Target: Poisson's ratio of HfZn3Ga3 (R-3m) at 0.253 ± 0.001. Variable: share of Ga replaced by Al. Method PBEsol, program unnamed. Runs are available only at 0, 33.3, 66.7 and 100 %.

Start at 100 %. Result: 0.245. Result of the first run is below the target. That run already sat at the limit of the range, so the search can only move one way. 33.3 % gives 0.253. The result is close enough to 0.253. Search ends.